The question is which of 11 germanium-doped crystals that contain arsenic has a substitution energy of 0.38 eV, within 0.09 eV. The substitution energy is calculated for one candidate at a time with r2SCAN in VASP 6.6.1. For each candidate, the table below lists the change in volume per atom from earlier calculations.

```
candidate	crystal structure	defect	change in volume (%)
Ga4SbAsP2	Amm2	Ge-doped, cell of 32 atoms	-0.06
BeSnAs2	I-42d	Ge-doped, cell of 32 atoms	-1.36
Al2In4SbAs5	Cm	Ge-doped, cell of 24 atoms	1.22
Al3As2P	I-4m2	Ge-doped, cell of 30 atoms	0.48
MoSiAs	P4/nmm	Ge-doped, cell of 24 atoms	0.66
AlIn2SbAs2	P3m1	Ge-doped, cell of 24 atoms	0.84
AlInSbAs	R3m	Ge-doped, cell of 28 atoms	0.93
Al4InAs2P3	Imm2	Ge-doped, cell of 30 atoms	0.31
Al3In2AsP4	R3m	Ge-doped, cell of 40 atoms	-0.79
SrAl2GaAs	P3m1	Ge-doped, cell of 30 atoms	-0.35
Hf2SiAs3	P-4m2	Ge-doped, cell of 24 atoms	-0.27
```

For germanium-doped crystals that contain arsenic, those whose change in volume per atom is larger have mostly had a substitution energy that is higher as well, according to earlier results. That guides which candidate comes next. I start with Ge-doped SrAl2GaAs, which gives -0.45 eV. That is too low, so the next candidate should have a larger change in volume per atom: Ge-doped Al4InAs2P3, with 0.31 %. It gives 2.32 eV. The last two results, on a straight line, call for a change in volume per atom near -0.15 %. Ge-doped Ga4SbAsP2 comes closest with -0.06 % and gives 1.11 eV. A straight line through the last two results puts the target at a change in volume per atom of about -0.28 %. Of those left, Ge-doped Hf2SiAs3 comes nearest (-0.27 %). It gives 0.32 eV. That matches the target of 0.38 eV, and the search stops after four runs.